### Data on MnCo (WC type): strain along [0001] under uniaxial stress and the resulting density of states near the Fermi level

Runs with r2SCAN in VASP are used to find the strain along [0001] under uniaxial stress at which MnCo (WC type) has a density of states near the Fermi level of 1.220 states/eV per atom, to within 0.007 states/eV per atom. Calculations are available only at the following settings: -3, -1.5, 0, +1.5 and +3 %.

The search begins at 0 %, which gives 1.292 states/eV per atom. Too high so far. To find out which way to move, a second run is made at +3 %, and it yields 1.366 states/eV per atom.

A linear estimate from the last two runs puts the target at about -2.9 %. The closest setting available is -3 %, and it gives 1.222 states/eV per atom. This is within the tolerance, and the search ends after three runs.